**Crystals with the half-Heusler structure: which one has the wanted band gap**

The question is which of 16 crystals with the half-Heusler structure has a band gap of 1.917 eV, within 0.080 eV. The band gap is calculated with SCAN in GPAW, one candidate at a time.

The table below lists the formation energy of each candidate. These values come from earlier calculations.

\begin{tabular}{lr}
\hline
candidate & formation energy (eV/atom) \\
\hline
TiNiSi & -0.848 \\
NbGaPt & -0.936 \\
LiInGe & -0.312 \\
HfNiSi & -0.875 \\
LiMgSn & -0.124 \\
VFeP & -0.709 \\
NaSrSb & -0.896 \\
NaSrP & -0.963 \\
VFeBi & 0.174 \\
CsNaSe & -1.058 \\
LiTlGe & -0.165 \\
HfNiGe & -0.880 \\
HfNiSn & -0.770 \\
MgCuSn & -0.265 \\
NaSrAs & -0.997 \\
KNaSe & -1.203 \\
\hline
\end{tabular}

Among crystals with the half-Heusler structure, a higher formation energy usually goes with a smaller band gap. The search uses this to pick the next candidate.

First, NbGaPt is calculated. It gives 0.827 eV. This is too low. So a crystal with a lower formation energy is next: KNaSe, with -1.203 eV/atom. It gives 2.552 eV. A straight line through the last two results puts the target at a formation energy of about -1.105 eV/atom. Of the crystals left, CsNaSe comes nearest, with -1.058 eV/atom. It gives 1.928 eV. CsNaSe meets the target with 1.928 eV.